## Search among bismuth-doped crystals for a target substitution energy

Goal: find among 13 bismuth-doped crystals a crystal whose substitution energy is 4.441 eV, within 0.100 eV. Each candidate was calculated separately with MACE-MPA-0 in MACE 0.3.16.

Earlier calculations had given the distance to the site's neighbours for every candidate, as shown in the following table.

\begin{tabular}{lrrr}
\hline
candidate & crystal structure & defect & mean distance to neighbours (Å) \\
\hline
BeTe & zinc blende & Bi-doped, cell of 32 atoms & 2.51 \\
MgCu2Sn & P6\_3/mmc & Bi-doped, cell of 24 atoms & 3.07 \\
Sb4Te3Se3 & P-1 & Bi-doped, cell of 30 atoms & 3.04 \\
AuPdSn8 & C222 & Bi-doped, cell of 30 atoms & 3.08 \\
KMgScN2 & P-4m2 & Bi-doped, cell of 40 atoms & 2.32 \\
ZrHfTaSe6 & – & Bi-doped, sheet, cell of 27 atoms & 2.95 \\
SiGe4 & I-4m2 & Bi-doped, cell of 30 atoms & 2.69 \\
PdPtS2 & Pmm2 & Bi-doped, cell of 32 atoms & 2.73 \\
BaLi4Se2I2 & P4/mmm & Bi-doped, cell of 36 atoms & 2.72 \\
Pb3SeS2 & I4/mmm & Bi-doped, cell of 30 atoms & 3.15 \\
ZnCuAgSnSe4 & I-4 & Bi-doped, cell of 32 atoms & 2.82 \\
PbIF & – & Bi-doped, sheet, cell of 24 atoms & 3.10 \\
TiTaO4 & Cmmm & Bi-doped, −1\% biaxial strain in the (100) plane, cell of 24 atoms & 2.27 \\
\hline
\end{tabular}

We used a trend from earlier results for bismuth-doped crystals: those with a larger distance to the site's neighbours mostly have a lower substitution energy.

For Bi-doped BaLi4Se2I2, the first candidate, the result was 3.111 eV.

The result fell short of the target, so we went to Bi-doped KMgScN2, whose distance to the site's neighbours of 2.32 Å is smaller. It gave 2.639 eV.

Against the rule of thumb, Bi-doped KMgScN2 took the result further from the target. The distance to the site's neighbours alone did not decide it, and we continued. Since the result was too low, we chose Bi-doped TiTaO4, with a smaller distance to the site's neighbours (2.27 Å). Its result was 4.471 eV.

That matched the target of 4.441 eV, and no further crystals were checked.